**Finding the share of N replaced by C at which ZrHfN2 (P4/mmm) reaches a target density of states near the Fermi level**

Which share of N replaced by C gives ZrHfN2 (P4/mmm) a density of states near the Fermi level of 0.198 states/eV per atom, within 0.008 states/eV per atom? Runs with PBEsol in GPAW are carried out until this is settled. Only the settings 0, 25, 50, 75 and 100 % can be used in the calculations.

We begin at 0 % and obtain 0.308 states/eV per atom.

An initial value above the target, obtained at the limit of the range, left settings on only one side to try. Next was 25 %: 0.270 states/eV per atom.

A linear estimate from the last two runs places the target near 72 %. We therefore run at 75 %, the closest setting available, and obtain 0.193 states/eV per atom.

Since this is within the tolerance, the search is complete.